Using PET-OMAD-S in UPET, we look for the share of Cd replaced by Zn at which CdSe (wurtzite) reaches a density of 5.46 g/cm³, allowing 0.01 g/cm³ either way. The available settings are 0, 25, 50, 75 and 100 %, and no others can be run.

Starting at 50 %, we get 5.54 g/cm³. The value is too high, but one run does not show the direction. We try 0 % next and get 5.64 g/cm³.

A linear estimate from the last two runs gives about 90 %. The nearest setting we can use is 100 %, and it gives 5.36 g/cm³. From a straight line through the last two points, the target should be at roughly 64 %. At 75 %, the nearest setting, we get 5.46 g/cm³. The target of 5.46 g/cm³ is met within the tolerance, and the search ends here.

The table below collects every run from this page, in the order they were made.

| share replaced (%) | density (g/cm³) |
|---|---|
| 50 | 5.54 |
| 0 | 5.64 |
| 100 | 5.36 |
| 75 | 5.46 |